# A search for a target minimum direct gap of Na2SO4 (Fddd) by adjusting the biaxial strain in the (001) plane

The aim is to find the biaxial strain in the (001) plane at which the minimum direct gap of Na2SO4 (Fddd) reaches 5.007 eV, within 0.020 eV. Calculations with PBEsol in VASP 6.6.1 are used to answer this. The choice is limited to 0, +1.5, +3 and +4.5 %, because runs were possible only at these settings.

We start at 0 %, which gives 5.118 eV. With the first run at the limit of the range and its value too high, only the settings on the far side were left to try. +1.5 % came next and gave 5.004 eV. The result lies close enough to 5.007 eV to count as a match, and the search stopped here.